# Target effective electron mass among crystals that contain bismuth

Goal: an effective electron mass of 0.48 mₑ ± 0.05 mₑ among 8 crystals that contain bismuth. Candidates are calculated one by one (r2SCAN, GPAW). Each structure was first relaxed with PBE.

Earlier calculations give the band gap of each candidate:

```
candidate	structure	band gap (eV)
AlBi3O6	R3	2.671
NbSi2BiO8	I-4m2	1.231
Cs2NaBiF6	Fm-3m	5.495
Ba2TaBiO6	R-3	2.908
LiScBi2O7	C2	1.127
Sr2Bi2BrClO4	Amm2	3.720
K2NbBiO6	Fm-3m	0.591
GaInBi2O6	P-6m2	1.615
```

Among crystals that contain bismuth, a larger band gap has mostly gone with a larger effective electron mass in earlier results, and the choice follows this.

For K2NbBiO6, tried first, the effective electron mass comes out at 0.24 mₑ. The result is too low. LiScBi2O7, with the larger band gap of 1.127 eV, follows and gives 0.51 mₑ. The result meets 0.48 mₑ within the tolerance, and this crystal is the one looked for.